Calculations with PBE in GPAW were run on one candidate at a time to find which of 10 crystals that contain aluminium had a formation energy of -0.27 eV/atom, within 0.02 eV/atom.

Earlier calculations had already given mean nearest-neighbour distance for every candidate. These values are listed below.

| candidate | structure | mean nearest-neighbour distance (Å) |
|---|---|---|
| LiAl3 | Cu3Au type | 2.849 |
| AlGa2SbAs2 | I-4m2 | 2.536 |
| Al4NiPd | P4/mmm | 2.502 |
| AlBAsN | P3m1 | 1.804 |
| AlGa2Fe9 | I4/mmm | 2.505 |
| Al3Ag | Cu3Au type | 2.885 |
| MgAl2GeC | P3m1 | 2.300 |
| GaAl3As4 | P-43m | 2.485 |
| ScAl2InN4 | P4mm | 2.028 |
| Al2CuPt | P3m1 | 2.561 |

In earlier results for crystals that contain aluminium, a higher formation energy was mostly found where the mean nearest-neighbour distance was larger. This trend guided the search.

The search began with AlBAsN, whose formation energy came out as -0.52 eV/atom.

To bring the value up toward the target, ScAl2InN4 was taken next for its larger mean nearest-neighbour distance of 2.028 Å. The result was -0.84 eV/atom.

Against the rule of thumb, the value for ScAl2InN4 lay further from the target, so mean nearest-neighbour distance was not all that counted. More candidates followed. Being too low, the value called for a crystal with a larger mean nearest-neighbour distance. AlGa2SbAs2, at 2.536 Å, was chosen and gave -0.31 eV/atom.

A straight line through the last two results gave about 2.574 Å for the mean nearest-neighbour distance at the target. The candidate left closest to this was Al2CuPt, at 2.561 Å, and it gave -0.26 eV/atom.

This crystal was within the tolerance of the target, and the search ended after four runs.